**Biaxial strain in the (0001) plane as a control parameter for the density of GaInSbP (P3m1)**

This section determines the biaxial strain in the (0001) plane at which the density of GaInSbP (P3m1) equals 5.053 g/cm³ to within 0.020 g/cm³, using PET-OMat-S calculations in UPET. Within the present scheme, calculations are possible exclusively at -2.4, -1.2, 0, +1.2 and +2.4 %.

The search begins at +1.2 %, where the value is 4.873 g/cm³. The current value is too low. It is known that stretching a crystal usually lowers its density. The search therefore moves to −1.2 %, which yields 5.063 g/cm³. With this result inside the tolerance, the search ends.